Among 9 crystals of space group I-4 that contain phosphorus, the aim is to find a crystal with a minimum direct gap of 2.058 eV, within 0.090 eV. Each candidate is calculated in turn, using HSE06 in VASP. Before these calculations, the crystal structures had been relaxed with a different method, r2SCAN. The table below gives the mean atomic mass of each candidate, which is available before the search begins.

```
candidate  mean atomic mass (u)
Zn2SiGeP4                    44
Be2GeSnP4                    42
AlPSe4                       62
AlPS4                        31
AlPO4                        20
CuAu2PS4                     77
Al4As2PN                     38
Na2CuPS4                     34
Ga4As2PN                     59
```

Among crystals of space group I-4 that contain phosphorus, earlier results show that those with a higher mean atomic mass mostly have a smaller minimum direct gap. This guides the choice of the next candidate.

1. The first calculation, for Ga4As2PN, yields 1.262 eV.
2. This is too low, so the next candidate should have a lower mean atomic mass. The choice is Zn2SiGeP4, whose mean atomic mass is 44 u, and it gives 2.094 eV.

With this value the crystal meets the requirement, and no further candidates need to be calculated.